In this exercise, we search 11 crystals of space group P-3m1 for one with an elastic constant C12 of 40.3 GPa, to within 4.0 GPa. Each candidate is calculated separately with LDA in CP2K 2026.2.

For each candidate, the mean nearest-neighbour distance is known from earlier calculations, as shown in the table.

```
candidate  mean nearest-neighbour distance (Å)
In2S3                                   2.5557
SbTe                                    3.0099
ZnNiSn2                                 2.5232
Al2Ge2Te5                               2.8150
Al2CdSnO6                               1.9045
Y2Se3                                   2.7924
TiSnSe4                                 2.6078
ZnPb2Te2S                               2.8756
Ga2InBiO6                               2.0010
Sn6SeS5                                 2.8565
Ge2Sb2Se5                               2.7672
```

We pick candidates with one trend in mind. In earlier results for crystals of space group P-3m1, a larger mean nearest-neighbour distance mostly came with a lower elastic constant C12.

The first candidate is Al2CdSnO6, and its elastic constant C12 comes out as 128.2 GPa. We need a lower result, which points to a larger mean nearest-neighbour distance. TiSnSe4, with 2.6078 Å, gives 32.2 GPa. A straight line through the last two results puts the target at a mean nearest-neighbour distance of about 2.5485 Å. Of the remaining candidates, In2S3 (2.5557 Å) comes nearest, and it gives 42.6 GPa. This lies within the tolerance of the target, so we have found our crystal.